The density of PtRu3 (Pmm2) should reach 15.131 g/cm³ within 0.008 g/cm³. The strain along [010] under uniaxial stress is varied to find the point. Method: PBEsol, program: VASP. Calculations can be done for -0.8, 0, +0.8 and +1.6 % and for no other settings.

The first run is at 0 %. It gives 15.075 g/cm³.

The value so far is too low. It is known that stretching a crystal usually lowers its density. So the next setting is -0.8 %. It gives 15.126 g/cm³. This lies within the tolerance. The search ends.